Here is how I looked for the biaxial strain in the (0001) plane that brings the band gap of AlInAsP (R3m) to 1.092 eV, within 0.009 eV. All runs used r2SCAN in VASP. Relaxation of the structures was done earlier, with PBEsol. For the setting itself, the options are limited to -1.5, -1, -0.5 and 0 %.

The first run, at 0 %, gave 1.283 eV. After the first result came back too high at an end of the range, the search could only go one way. −0.5 % was next in line and returned 1.227 eV.

A linear estimate from the last two runs gives about −1.71 %. Running at −1.5 %, the nearest setting available, gave 1.098 eV. This lands close enough to the target of 1.092 eV, and the search ended after three runs.